Using r2SCAN in VASP, we search for the biaxial strain in the (100) plane at which the volume per atom of AuPdSn8 (C222) equals 24.15 Å³, give or take 0.07 Å³. Calculations are available only at -3, -1.5, 0, +1.5 and +3 %, so the answer has to be one of these settings.

At 0 %, the starting point, the result is 24.85 Å³.

The value so far is too high. Since stretching a crystal usually gives it more volume, the next setting to try is -3 %, which gives 24.14 Å³. The result is therefore acceptable and no further runs are needed.